### Selecting a crystal by formation energy from among crystals that contain lithium

This workflow searches 10 crystals that contain lithium for a formation energy of -2.127 eV/atom, accepting results within 0.040 eV/atom. Each candidate is calculated in turn with r2SCAN+rVV10 in VASP 6.6.1.

The mean nearest-neighbour distance of each candidate is known from earlier calculations and is listed below.

```
candidate	mean nearest-neighbour distance (Å)
LiAg2Sn (Heusler)	2.8495
LiGa2Pt (Heusler)	2.6356
LiCl (rock salt)	2.5374
LiInS2 (R-3m)	2.6367
LiNbS3 (P4mm)	2.3410
Na2LiPb (F-43m)	3.1839
LiYRhSb (F-43m)	2.8608
LiLuRhSb (F-43m)	2.8236
LiScRhSb (F-43m)	2.7711
LiCdAs (half-Heusler)	2.7113
```

The search draws on a trend seen in earlier results for crystals that contain lithium, where a larger mean nearest-neighbour distance mostly comes with a higher formation energy. For the first candidate, Na2LiPb, the result is -0.220 eV/atom. As the value exceeds the target, a crystal with a smaller mean nearest-neighbour distance is chosen next. This is LiCl, at 2.5374 Å, and the result is -2.118 eV/atom. As this falls within the tolerance, the search ends with this crystal after two runs.